Pressure needed for a given volume per atom of WMo3Te5S3 (Pm)

The question is at which pressure the volume per atom of WMo3Te5S3 (Pm) reaches 22.24 Å³, within 0.09 Å³. Calculations with rev-vdW-DF2 in VASP 6.6.1 answer it. Runs are available only at 0, 1, 2, 3 and 4 GPa.

Starting at 0 GPa, the calculation gives 22.98 Å³. So far the result is too high. Because pressure lowers the volume per atom, the search moved to 2 GPa. That run gave 21.95 Å³. The last two runs, joined by a straight line, point to about 1.4 GPa. The next run is at 1 GPa, the nearest setting. It gives 22.40 Å³. The search ends without a match. The target of 22.24 Å³ falls between the results for 1 GPa and 2 GPa. These are adjacent settings. Neither is within the tolerance. 1 GPa comes closest, at 22.40 Å³. Interpolating linearly gives about 1.4 GPa.